Among 11 films with (110) faces, the task is to find a crystal whose ionisation energy is 5.585 eV to within 0.050 eV. The ionisation energy is calculated with r2SCAN, in the unnamed plane-wave code, candidate by candidate. Before the calculations, the structures were relaxed using PBEsol.

Earlier calculations give the following band gap for each candidate.

| candidate | crystal structure | film | band gap (eV) |
|---|---|---|---|
| CdTe(110) | zinc blende | 9.2 Å | 1.9 |
| Ga3Sb2As(110) | Cmc2_1 | 4.1 Å | 1.8 |
| Zn2CuPbO4(110) | – | 8 Å, Pb at the surface | 0.4 |
| TiO2(110) | – | 12 Å, O at the surface | 2.7 |
| Zn2CuGeO4(110) | – | 8 Å, Ge at the surface | 1.0 |
| Ge3Sn(110) | C2/m | 4.0 Å, H-capped | 2.5 |
| AlGaInAs3(110) | C222_1 | 5.5 Å | 0.2 |
| SiGe(110) | C2/c | 9.9 Å, H-capped | 1.6 |
| GeSe2(110) | Pa-3 | 9.6 Å | 0.7 |
| Pb4TeSe2S(110) | P4mm | 6.1 Å | 1.4 |
| ReMoTe2S2(110) | Imm2 | 10.1 Å | 0.2 |

For films with (110) faces, earlier data link a larger band gap to a higher ionisation energy in most cases, and this steers the selection.

The first candidate is AlGaInAs3(110), with an ionisation energy of 4.315 eV. The last result is too low, so a crystal with a larger band gap comes next: SiGe(110), at 1.6 eV. It gives 4.920 eV. The result falls short, so a larger band gap is tried: Ge3Sn(110), at 2.5 eV, gives 5.575 eV. That matches the target of 5.585 eV within the tolerance, so this is the crystal looked for, found after three runs.